There are 11 candidates, all of them crystals of space group P-62m. We want one with a maximum zone-centre phonon frequency without LO shift of 365.42 cm⁻¹, accurate to 10.00 cm⁻¹. The calculations use PBE, run in the unnamed plane-wave code. For each candidate, the volume per atom is known from earlier work. We list them here.

```
candidate  volume per atom (Å³)
TiReSi                   14.476
Mg3ZnIn2                 22.491
Rb5AgSe3                 42.583
Rb5CuSe3                 41.400
Rb5AuSe3                 42.754
TiCoSi                   12.968
AlNi6Sn2                 13.595
Ba2H3S6N                 22.240
Ni6Sn2P                  13.498
PdPtSi                   14.710
Rb5NaSe3                 42.670
```

We can use a trend found in earlier results for crystals of space group P-62m. In these crystals, the maximum zone-centre phonon frequency without LO shift is mostly lower where the volume per atom is larger. That guides our choice.

1. We start with TiCoSi. The calculation gives 434.79 cm⁻¹.
2. We are above the target. We therefore move to a larger volume per atom. The candidate TiReSi has 14.476 Å³ and gives 470.39 cm⁻¹.
3. This is unexpected. The result for TiReSi is further from the target, although its volume per atom pointed the other way. Other factors besides the volume per atom must matter. We carry on. We are above the target. We therefore move to a larger volume per atom. The candidate PdPtSi has 14.710 Å³ and gives 369.73 cm⁻¹.

The tolerance is met. We have found the crystal after three runs.